This search covers 12 crystals that contain vanadium. The target Young's modulus is 144 GPa, with a tolerance of 10 GPa. One candidate at a time is calculated with PET-OMAD-S, using UPET.

For each candidate, earlier calculations provide the formation energy. The table collects these values.

| candidate | structure | formation energy (eV/atom) |
|---|---|---|
| NbV3SiC3 | Immm | -0.07 |
| Ti2TaVMo2 | Pmma | 0.11 |
| VMo4Si10 | I4/mmm | -0.59 |
| HfV2CN2 | P3m1 | -1.14 |
| V2Ga | I4/mmm | -0.20 |
| Sc3V3N8 | P-6 | -1.14 |
| ScVSiGe | Pm | -0.58 |
| TaVN2 | Imm2 | -1.35 |
| Ta3NbV2N6 | P3 | -1.25 |
| ZrVN | P4/nmm | -1.32 |
| VWSi2Ge2 | P4/mmm | -0.27 |
| VW3Si8 | P2/m | -0.47 |

We use a rule from earlier results for crystals that contain vanadium. In these crystals, the Young's modulus mostly falls as the formation energy rises. So a higher formation energy points to a lower Young's modulus.

The first crystal tried is VWSi2Ge2. The result is 329 GPa.

This is above the target. A higher formation energy should help. Ti2TaVMo2 has a formation energy of 0.11 eV/atom, and its result is 141 GPa.

This value is close enough to 144 GPa. The search is complete after two runs.